Among 14 crystals that contain nickel, one is sought whose density equals 6.76 g/cm³ to within 0.20 g/cm³. Candidates are calculated one by one with r2SCAN in the unnamed plane-wave code. The candidates and their known mean atomic masses are listed here.

```
candidate,mean atomic mass (u)
NiSi (P6_3/mmc),43
CoNi2RuSi8 (R-3m),42
NbNi2Si2 (I4/mmm),53
NiPd5Sn8 (P1),110
NiPd3Ge4 (Cc),84
InNi3N (Pm-3m),61
AlNiCu (Imma),50
NiCuAgSn (P2_1/m),87
Al5Co2NiIr2 (P2/m),70
NiPdGe2 (P2_1/m),78
NiGe (Pnma),66
NiSn (NiAs type),89
NiSi (rock salt),43
Ni3PdGe4 (Cc),72
```

Earlier results for crystals that contain nickel show that those with a higher mean atomic mass mostly have a higher density. This guides the choice.

1. The search starts with NiCuAgSn, which gives 9.62 g/cm³.
2. This is too high, so a crystal with a lower mean atomic mass is next: AlNiCu, with 50 u. It gives 6.73 g/cm³.

The result matches the target of 6.76 g/cm³ within the tolerance. This crystal is the one looked for.